A target density of states near the Fermi level among crystals that contain selenium

The goal is to find, among 8 crystals that contain selenium, a crystal whose density of states near the Fermi level is 0.257 states/eV per atom to within 0.006 states/eV per atom. The density of states near the Fermi level was computed with revPBE+D3(BJ) in CP2K 2026.2, candidate by candidate. The table below lists the mean nearest-neighbour distance of each candidate, as known from earlier calculations.

| candidate | structure | mean nearest-neighbour distance (Å) |
|---|---|---|
| TeSe | zinc blende | 2.87 |
| AlAgSeO | Pmm2 | 2.16 |
| CuBiSe2 | R-3m | 2.71 |
| AuBiSe2 | R-3m | 2.82 |
| Cd2TeSe | R-3m | 2.87 |
| AuBiSe2 | P3m1 | 2.72 |
| InPbSe2 | P4/mmm | 2.98 |
| AgBiSe2 | P4/mmm | 2.84 |

Earlier results for crystals that contain selenium show that a larger mean nearest-neighbour distance mostly goes with a higher density of states near the Fermi level, so that's a useful guide for picking the next candidate. Starting with AlAgSeO, the calculated density of states near the Fermi level is 0.122 states/eV per atom. Since the result is below the target, I picked a crystal with a larger mean nearest-neighbour distance, CuBiSe2 with 2.71 Å, and got 0.160 states/eV per atom. The value falls short, so the search moves to a larger mean nearest-neighbour distance. AuBiSe2 (R-3m), with 2.82 Å, comes out at 0.260 states/eV per atom. This one meets the target of 0.257 states/eV per atom, so the search ends here after three runs.